The aim is to find the share of Co replaced by Ir at which GaCo (CsCl type) has a Debye temperature of 431.4 K, within 9.0 K. The runs use MACE-MPA-0 in MACE 0.3.16. The possible settings are 0, 50, 75 and 100 %. Values between them were not calculated.

The search starts at 50 %. This gives 297.6 K.
The value is too low. With only one run, the direction is unclear. A run at 0 % gives 426.0 K.
The value is within the tolerance of the target, so the search stopped.